Which biaxial strain in the (100) plane brings the density of Pt2Se3S (Cm) to 9.694 g/cm³, within 0.004 g/cm³? LDA calculations in SIESTA are made at several settings to find out. The available settings are limited to -1.6, -0.8, 0, +0.8 and +1.6 %.

A first calculation at +0.8 % yields 9.655 g/cm³. So far the value was too low. The next setting, 0 %, lies on the side indicated by the fact that stretching a crystal usually lowers its density. Its result was 9.680 g/cm³.

A linear estimate points to roughly −0.45 %, so the next run is at the nearest setting, −0.8 %. It gives 9.696 g/cm³. The target of 9.694 g/cm³ is met within the tolerance, and the search is complete.